### Search of crystals of space group P-42m for a crystal of given minimum direct gap

Using r2SCAN in the unnamed plane-wave code, I calculate the minimum direct gap of one candidate at a time, looking among 12 crystals of space group P-42m for a value of 2.3 eV within 0.1 eV. Earlier calculations supply the following volumes per atom for the candidates.

| candidate | volume per atom (Å³) |
|---|---|
| ScAlIn2N4 | 13.8 |
| ZnAl2Te4 | 30.8 |
| Al2GaInN4 | 11.8 |
| Cu2ZnSnS4 | 19.8 |
| Sc2HgS4 | 26.4 |
| YAl2InN4 | 13.4 |
| Al2HgS4 | 22.7 |
| Ga2HgS4 | 22.9 |
| Al2CdTe4 | 32.9 |
| Al2InBN4 | 10.2 |
| Si6GeSn | 22.1 |
| Al2HgTe4 | 32.8 |

Guide for the choice: in earlier results for crystals of space group P-42m, crystals with a larger volume per atom have mostly had a smaller minimum direct gap.

The first candidate is ZnAl2Te4, and its minimum direct gap comes out as 2.0 eV.

Too low. I pick Ga2HgS4, with a smaller volume per atom of 22.9 Å³, and get 1.7 eV.

Against the rule of thumb, Ga2HgS4 moved the value away from the target. The volume per atom does not decide everything. Since the value falls short, I move to a smaller volume per atom and choose ScAlIn2N4 (13.8 Å³). The result is 2.0 eV.

Below the target, so the next candidate should have a smaller volume per atom. Al2InBN4, at 10.2 Å³, gives 2.5 eV.

Drawing a straight line through the last two points, I expect the target at a volume per atom of roughly 11.6 Å³. I pick Al2GaInN4 (11.8 Å³) and get 2.4 eV.

The result is close enough to 2.3 eV. I take this crystal as the answer.